Setting biaxial strain in the (001) plane to reach a chosen minimum direct gap in ZnTe (zinc blende)

The aim is to find the biaxial strain in the (001) plane at which ZnTe (zinc blende) attains a minimum direct gap of 1.328 eV (tolerance 0.004 eV). Calculations with PBE+D3(BJ) in CP2K 2026.2 are used to answer this. The admissible settings are limited to -0.8, 0, +0.8 and +1.6 %.

The run at 0 % returns 1.315 eV. Since the value is too low and the direction is not yet known, −0.8 % is tried next. The result is 1.326 eV. This lies within the tolerance, and the search ends here.